**Which of the point defects in crystals that contain bismuth has the wanted change in volume per atom**

We have 12 point defects in crystals that contain bismuth. We want one whose change in volume per atom is −1.46 %, give or take 0.10 %. Candidates are calculated one by one with PBE+D3(BJ) in CP2K 2026.2.

From earlier calculations we have the distance to the site's neighbours of all candidates. The table lists them.

| candidate | crystal structure | defect | mean distance to neighbours (Å) |
|---|---|---|---|
| In2BiSbTe6 | Cm | Cd-doped, cell of 30 atoms | 3.0192 |
| BiSb3Te5S | R3m | As-doped, cell of 40 atoms | 2.7939 |
| BiSbSe3 | Pnma | 25% Sn | 3.0130 |
| Bi4SeS | P-3m1 | Cl-doped, cell of 36 atoms | 3.0210 |
| Bi5Sb3 | R3m | As-doped, cell of 32 atoms | 2.8502 |
| Bi2TeSe2 | R-3m | 25% As | 2.8328 |
| La5Bi3 | P6_3/mcm | 16.7% Sn | 3.5256 |
| NaBi | P4/mmm | Cd-doped, cell of 32 atoms | 3.3800 |
| BiSbTe3 | Cm | 8.33% As | 2.7861 |
| K3BiO3 | P2_13 | As-doped, cell of 28 atoms | 1.8210 |
| Ca4Bi2O | I4/mmm | 10% Te | 3.3458 |
| Ga4BiSb3 | P-4m2 | Si-doped, cell of 32 atoms | 2.6867 |

Earlier work on point defects in crystals that contain bismuth helps here. In those crystals, the change in volume per atom mostly rises as the distance to the site's neighbours rises. So we pick candidates accordingly.

1. Our first choice is Ca4Bi2O with 10% Te. The calculation gives −0.41 %.
2. This is above the target. Next comes BiSbSe3 with 25% Sn, whose distance to the site's neighbours is smaller: 3.0130 Å. It gives −0.75 %.
3. A smaller distance to the site's neighbours should bring the value down. So we try As-doped BiSb3Te5S, at 2.7939 Å. The result is −1.39 %.

That matches −1.46 %. The search ends after three runs.